Calculations with PBEsol, run in the unnamed plane-wave code, are made one candidate at a time to find which of 8 crystals of space group P-62m that contain gallium reaches a bulk modulus of 84 GPa, within 3 GPa. Below, the formation energy of each candidate is given as found in earlier calculations.

```
candidate	formation energy (eV/atom)
Sc3Al3Ga2Pt	-0.875
Mg2Be9Ga	0.352
Sc3Al3Ga2Ni	-0.714
Sc3Al3Ga2Ru	-0.677
Sc3Al3Ga2Ir	-0.813
Sc5GaN6	-1.635
MgBe9Ga2	0.329
GaFe6Ge2	-0.084
```

For crystals of space group P-62m that contain gallium, earlier results suggest that the formation energy and the bulk modulus tend to move in opposite directions. Candidates with a higher formation energy are therefore expected to have a lower bulk modulus.

1. For Sc3Al3Ga2Ir, the first candidate, the calculated bulk modulus is 110 GPa.
2. To bring the value down, the search moves to a higher formation energy. With -0.084 eV/atom, GaFe6Ge2 is chosen, and it gives 170 GPa.
3. The rule of thumb did not hold for GaFe6Ge2, whose result lies further from the target. The formation energy alone does not decide the outcome, and the search continues. Since the value is too high, we turn to Mg2Be9Ga, with a higher formation energy of 0.352 eV/atom. The result is 84 GPa.

That matches the target of 84 GPa, so this is the crystal that was sought.